Finding the biaxial strain in the (001) plane that gives Si16Ge2SnPb (Pm) a chosen mean nearest-neighbour distance

The goal here is to find the biaxial strain in the (001) plane at which Si16Ge2SnPb (Pm) has a mean nearest-neighbour distance of 2.4117 Å, within 0.0009 Å. We answer this with PET-OMat-S, using UPET. You may choose only among 0, +1.5, +3 and +4.5 %, since no other settings can be run.

At 0 %, the first run gives a value of 2.3944 Å. We know that stretching a crystal usually moves its atoms apart. With the current value too low, this points to +1.5 % as the next setting, which gives 2.4027 Å. If we draw a straight line through the last two results, it meets the target at roughly +3.1 %. We use the closest setting, +3 %, and obtain 2.4074 Å. From the last two runs, a linear estimate gives about +4.4 %. The run at +4.5 %, the nearest setting available, yields 2.4116 Å. Since this is close enough to 2.4117 Å, the search is complete.